This search looks for the share of Br replaced by Cl at which BeBr2 (Ibam) has a band gap of 5.983 eV, within 0.060 eV. Each run uses r2SCAN+D3(BJ) in VASP 6.6.1. Runs are available only at 0, 25, 50, 75 and 100 %.

At 100 %, the first run gives 7.075 eV. The starting setting was the most extreme one available. Its value exceeded the target. Settings on the far side do not exist, so the search moved the other way. With 75 %, the value is 6.653 eV. A linear estimate from the last two runs puts the target near 35 %. The closest setting is 25 %, which gives 6.136 eV. The last two runs, joined by a straight line, point to about 10 %. The next run is at 0 %, the nearest setting. It gives 5.947 eV. This is within the tolerance of the target, so the search stops.

All runs are listed below in the order they were made.

```
share replaced (%),band gap (eV)
100,7.075
75,6.653
25,6.136
0,5.947
```